At which strain along [001] under uniaxial stress does the transverse strain of SnO2 (rutile) reach -0.59 %, within 0.10 %? This is answered by calculations with PBE in VASP. Runs can be carried out at -3, -1.5, +1.5 and +3 %, and at no other setting.

A first calculation at +3 % gives -1.08 %. The value so far is too low. Since a crystal that is stretched in one direction usually shrinks across it, the next setting is +1.5 %, which gives -0.55 %. Since this value is within the tolerance, no further run is needed. In total, the search took two runs.